Here we look for the pressure at which the lattice parameter a of K3InCl6 (Fm-3m) equals 10.454 Å, within 0.030 Å, based on r2SCAN calculations in VASP. Runs are available only at the following settings: 0, 1.5, 3 and 4.5 GPa.

Starting at 4.5 GPa, the calculation gives 10.316 Å.
The value so far is too low. Since pressure usually shortens the lattice parameters, the next setting to try is 1.5 GPa, and it gives 10.614 Å.
A linear estimate based on the last two runs suggests 3.1 GPa. Since 3 GPa is the nearest setting available, that is where the next run goes. It gives 10.449 Å.
That falls within the tolerance, which completes the search in three runs.